A worked search through crystals that contain phosphorus for a given transverse speed of sound

Among 15 crystals that contain phosphorus, the one with a transverse speed of sound of 2.51 km/s is to be found, to within 0.09 km/s. The candidates are calculated one at a time in UPET 0.3.1 with PET-OMAD-S. Each candidate has a known mean atomic mass, and these values are listed in the following table.

| candidate | structure | mean atomic mass (u) |
|---|---|---|
| AlIn3SbAsP2 | Cm | 78.76 |
| Al3GaAs2P2 | Pm | 45.31 |
| GaAlP2 | P-4m2 | 39.66 |
| B4SbP3 | P-43m | 32.24 |
| Al3Ga3Sb2As3P | Cm | 65.78 |
| Al7InSb3As2P3 | Pm | 56.98 |
| K3Cu3P2 | R-3m | 46.23 |
| B5As2PN2 | R3m | 26.29 |
| In3AsP2 | Imm2 | 80.22 |
| Al3Ga3Sb5P | P3m1 | 77.49 |
| AlIn2As2P | I-4m2 | 72.91 |
| TaNbMo4P6 | Cm | 70.29 |
| SrLiP | P6_3/mmc | 41.84 |
| In4BiP3 | I-42m | 95.15 |
| Al5AsP4 | Imm2 | 33.37 |

Among crystals that contain phosphorus, a higher mean atomic mass has mostly been found together with a lower transverse speed of sound in earlier results. The search is guided by this rule.

A value of 3.67 km/s is obtained for GaAlP2, the first candidate.

A higher mean atomic mass should bring the value down, so Al3Ga3Sb2As3P is chosen, with 65.78 u. Its result is 2.78 km/s.

From the last two results, a straight line suggests a mean atomic mass of about 73.70 u. The candidate closest to this is AlIn2As2P, with 72.91 u, and a value of 2.48 km/s is found.

Since the result is close enough to the target, 2.51 km/s, this crystal is taken as the answer.